The question for LiAlO2 (R-3m) is which share of Al replaced by Ga puts its volume per atom at 8.863 Å³, allowing 0.040 Å³ either way. We find out with PBEsol calculations in VASP 6.6.1. Only the settings 0, 33.3, 66.7 and 100 % were available for the calculations.

We start at 66.7 %, which gives 8.610 Å³.

Since the value is too low and one run leaves the direction open, we add a run at 100 %, giving 8.871 Å³.

Since the result now agrees with the target within the tolerance, no further runs are needed.

If we interpolate between the runs, a value of exactly 8.863 Å³ would lie near 99.0 %.